Screening of crystals that contain barium by minimum direct gap

Target: minimum direct gap of 2.2 eV, within 0.1 eV, among 8 crystals that contain barium. Method r2SCAN, program GPAW, one candidate per run.

Values of formation energy for the candidates are known from earlier calculations and are given in the following table.

```
candidate   structure  formation energy (eV/atom)
BaSrTi2O6        I4mm                       -3.39
Ba3Ta2PbO9   P6_3/mmc                       -2.93
Ba2Na2CS        P-6m2                       -0.27
Ba2SrTi3O9       Pmm2                       -3.39
Ba2TiSnO6        Amm2                       -2.92
BaCa2AsP         P4mm                       -1.23
BaCu2S2        I4/mmm                       -1.11
BaClF          P4/nmm                       -3.61
```

Earlier results for crystals that contain barium show that those with a higher formation energy mostly have a smaller minimum direct gap. This trend, which holds for crystals that contain barium, was used to guide the choice.

For Ba3Ta2PbO9, taken first, the minimum direct gap is found to be 3.5 eV. Too high. Next is BaCu2S2, whose formation energy is higher (-1.11 eV/atom). Result: 0.7 eV. This is too low, so a crystal with a lower formation energy is taken next: Ba2TiSnO6, with -2.92 eV/atom. It gives 3.3 eV. This is too high, so a crystal with a higher formation energy is taken next: BaCa2AsP, with -1.23 eV/atom. It gives 2.3 eV. This result meets the target of 2.2 eV, so the crystal sought has been found, after four runs.